We search for the strain along [010] under uniaxial stress at which the mean nearest-neighbour distance of CoWP (Pnma) reaches 2.235 Å within 0.001 Å, computing each run with PET-OMat-S in UPET. We restrict the calculations to the settings 0, +1, +2 and +3 %, since the setup admits no others.

The first run, at 0 %, gives 2.252 Å. An extreme setting opens the search, and its result exceeds the target. The remaining candidates therefore all lie on one side. The protocol now runs +1 % and records 2.245 Å. From a linear estimate through the last two points, the target lies at about +2.4 %. At the nearest setting, +2 %, we find 2.239 Å. The last two runs define a line that meets the target at roughly +2.7 %. We take the nearest setting, +3 %, and get 2.234 Å. That meets the tolerance, so no further run is needed.